## The density of BaNi2As2 (I4/mmm) as a function of biaxial strain in the (001) plane

The question here: at what biaxial strain in the (001) plane does the density of BaNi2As2 (I4/mmm) reach 6.91 g/cm³, within 0.01 g/cm³? We answer it with PBEsol calculations in VASP 6.6.1. Calculations can be done at 0, +0.75, +1.5 and +2.25 % and at no other settings.

Our first calculation is at +1.5 %, and it gives 6.85 g/cm³.
We are too low at the moment. Recall that stretching a crystal usually lowers its density. Following that, we try 0 % next, which gives 6.91 g/cm³.
That meets the target, so we stop after two runs.